### Pressure as a control on the volume per atom of Li2TaNbO6 (P4/m)

Using PBE in SIESTA 5.4.2, we look for the pressure that brings the volume per atom of Li2TaNbO6 (P4/m) to 11.01 Å³, within 0.03 Å³. Runs are available at 0, 2, 4, 6 and 8 GPa and at no other setting, so the answer must be one of these.

We begin at 0 GPa, which gives 11.54 Å³. So far the result is too high. We know that pressure lowers the volume per atom. This points us to 4 GPa, and the run there gives 11.26 Å³. The last two runs, joined by a straight line, put the target at about 7.6 GPa. We take 8 GPa as the nearest setting and find 11.01 Å³. With this value inside the tolerance, the search is complete after three runs.